## A crystal of the required density among crystals that contain tantalum

We searched among 10 crystals that contain tantalum for one with a density of 16.74 g/cm³, within 0.30 g/cm³, calculating the density of one candidate at a time with r2SCAN in the unnamed code.

We already had the mean atomic mass for all candidates, as shown in the table.

\begin{tabular}{lrr}
\hline
candidate & structure & mean atomic mass (u) \\
\hline
TaAlCo2 & Heusler & 81 \\
ZrTaSi & P4/nmm & 100 \\
TaWSi4 & Cmmm & 80 \\
Ti3TaSi8 & Cm & 46 \\
Ta8W & I4/mmm & 181 \\
TaBiO4 & P2/c & 76 \\
MgTa2O6 & Amm2 & 54 \\
TaV2MoCN3 & P3m1 & 54 \\
TaNb & P4/nmm & 137 \\
TaMo3N4 & C2/m & 66 \\
\hline
\end{tabular}

Earlier data on crystals that contain tantalum showed a higher mean atomic mass mostly paired with a higher density. The next candidate was chosen with this in mind.

For the first candidate, TaBiO4, the calculation gave 9.43 g/cm³. Since the value was below the target, the search moved to a higher mean atomic mass with Ta8W, at 181 u, which gave 16.93 g/cm³. The value was close enough to 16.74 g/cm³, and the search stopped with this crystal.